Which pressure gives Ga2In3As2P3 (R3m) a lattice parameter a of 4.0750 Å, within 0.0040 Å? Runs with SevenNet-0 in SevenNet 0.13.0 settle it. Runs are possible only at the following settings: 0, 1, 2, 3 and 4 GPa.

A run at 2 GPa yields 4.1056 Å. The value so far is too high. Since pressure usually shortens the lattice parameters, the next setting is 3 GPa. It gives 4.0860 Å. A straight line through the last two runs reaches the target at about 3.6 GPa. The nearest available setting is 4 GPa, which gives 4.0677 Å. The search ends without a match. The target of 4.0750 Å falls between the results for 3 GPa and 4 GPa, which are adjacent settings, and both miss the tolerance. 4 GPa comes closest at 4.0677 Å. Linear interpolation puts the target near 3.6 GPa.